### Finding the biaxial strain in the (0001) plane at which InNi2SbO6 (R3) reaches the wanted mean nearest-neighbour distance

The task was to find, by calculation with SevenNet-l3i5 in SevenNet 0.13.0, the biaxial strain in the (0001) plane at which InNi2SbO6 (R3) has a mean nearest-neighbour distance of 2.042 Å within 0.001 Å. I should say that runs are possible at 0, +1, +2 and +3 % and at nothing in between.

The first run was at +3 %, with a result of 2.065 Å. The value so far is too high. Since stretching a crystal usually moves its atoms apart, the next setting belongs on the side that corrects this, so I tried +2 %, which gives 2.057 Å.

Going by a straight line through the last two points, the target should be reached near +0.1 %. The nearest available setting, 0 %, gave 2.042 Å. This result is close enough to 2.042 Å, so no further runs are needed. The search took three runs in total.

The table below lists every run from the steps above, in the order they were done.

```
strain (%),mean nearest-neighbour distance (Å)
3,2.065
2,2.057
0,2.042
```